This example asks at which number of layers the minimum direct gap of BN (R3m) equals 5.05 eV, to within 0.02 eV. We answer it by calculations in GPAW 26.7.0 with r2SCAN. These calculations start from structures that had been relaxed with rev-vdW-DF2, not with the method used for the values themselves. Calculations are available only at the following settings: 1, 2, 3 and 4 layers.

At 4 layers, the first calculation gives 4.93 eV.

Since the first run already sat at one end of the range of settings and its value was too low, the remaining candidates all lie on one side of it. Of these, 2 layers comes next, and it gives 5.19 eV.

Since the target falls between the values at 2 layers and 4 layers, we try 3 layers, which lies between them, and obtain 5.05 eV.

This meets the target. At 3 layers the value is 5.05 eV, and the search took three runs.